## WSiC2 (P6_3mc): transverse strain against strain along [11-20] under uniaxial stress

The question is what strain along [11-20] under uniaxial stress brings the transverse strain of WSiC2 (P6_3mc) to 0.55 %, give or take 0.07 %. It is settled by PBE calculations in GPAW. The choice is restricted to -3, -1.5, +1.5 and +3 %.

Starting at +1.5 %, the value comes out at -0.36 %. -1.5 % is tried next because the value so far is too low and a crystal that is stretched in one direction usually shrinks across it. The result is 0.35 %.

A straight line through the last two runs reaches the target at about -2.3 %. The nearest available setting, -3 %, gives 0.70 %. No available setting reaches 0.55 % within the tolerance. The target sits between the neighbouring settings -3 % and -1.5 %, and a straight line between their results meets it at about -2.4 %. The nearer of the two is -3 %, which gives 0.70 %.